This part of the data set records a search for the pressure that brings the volume per atom of Sr2NbRuO6 (P4/mmm) to 12.33 Å³, to within 0.01 Å³, using calculations with PBEsol in the unnamed code. Because runs are possible only at 0, 1.5, 3 and 4.5 GPa, any setting outside this list lies beyond what the data set can address.

The search begins at 0 GPa, where the result is 12.42 Å³. The result up to here was too high. Given that pressure lowers the volume per atom, the appropriate next setting was 1.5 GPa, and it gave 12.33 Å³. The result falls within the tolerance around the target 12.33 Å³, which ended the search after two runs.